Here we search for the biaxial strain in the (100) plane that brings the mean nearest-neighbour distance of GeSnTe2 (C2/m) to 3.0002 Å within 0.0020 Å, using r2SCAN in the unnamed code. Our choice is restricted to -1.5, -0.75, 0, +0.75 and +1.5 %, because these are the only settings at which a run can be done.

The starting run at 0 % comes out at 3.0098 Å. Too high. With only one point we do not yet know which way to move, so we run at +1.5 % and get 2.9897 Å. Drawing a straight line through the last two points, we expect the target at about +0.72 %. At +0.75 %, the nearest setting we can use, the result is 2.9993 Å. Since this lies within the tolerance, we stop here.